# Data on TiMoTe2S2 (P-6m2): biaxial strain in the (0001) plane and the resulting density of states near the Fermi level

This section records a search for the biaxial strain in the (0001) plane that brings the density of states near the Fermi level of TiMoTe2S2 (P-6m2) to 0.658 states/eV per atom, with a tolerance of 0.006 states/eV per atom. All runs use r2SCAN+rVV10 in VASP. The structures used had previously been relaxed with rev-vdW-DF2. Calculations are available only at the following settings: 0, +0.75, +1.5 and +2.25 %.

The first run, at +0.75 %, gives 0.615 states/eV per atom. The value is too low. As a single run gives no direction, a second is made at +1.5 %, giving 0.573 states/eV per atom. A straight line through the last two runs reaches the target at about -0.02 %. The nearest available setting is 0 %, which gives 0.657 states/eV per atom. As this falls within the tolerance, the search is complete.